## A crystal with a chosen transverse speed of sound among crystals that contain sodium

The question is which of 14 crystals that contain sodium has a transverse speed of sound of 2.4 km/s, to within 0.1 km/s. We answer it with PET-OMAD-S calculations in UPET, one candidate at a time.

Each candidate's mean atomic mass, known in advance, appears in the table below.

```
candidate   structure  mean atomic mass (u)
Na3Sb        P6_3/mmc                  47.7
NaLiGe2            C2                  43.8
NaCdSb         P4/nmm                  85.7
NaNO3            R-3c                  17.0
NaScPd2        P4/mmm                  70.2
NaTlSb2Se4       C2/m                  98.3
Na3Sc2InS6       C2/m                  38.8
NaInO2           R-3m                  42.5
NaScZn4N4        P2/m                  38.5
Na3LiTe2        Pn-3m                  55.2
NaAgHgTe2       P-4m2                 117.3
NaSiGeN3           Cm                  27.6
Na3As        P6_3/mmc                  36.0
NaCoO2           R-3m                  28.5
```

Among crystals that contain sodium, a higher mean atomic mass mostly goes with a lower transverse speed of sound in earlier results. We use this trend to choose the next candidate.

1. For NaTlSb2Se4, the first candidate, we obtain a transverse speed of sound of 1.8 km/s.
2. Being below the target, this points to a crystal with a lower mean atomic mass, and NaCdSb, at 85.7 u, yields 1.5 km/s.
3. The result for NaCdSb moves away from the target, against the rule of thumb, so mean atomic mass alone does not determine the outcome. We continue the search. To bring the value up, we select Na3LiTe2, whose mean atomic mass of 55.2 u is lower, and obtain 1.6 km/s.
4. The value falls short of the target, and we choose Na3As, whose mean atomic mass is lower at 36.0 u. It gives 2.4 km/s.

With this result, the search finds the crystal that matches the target of 2.4 km/s.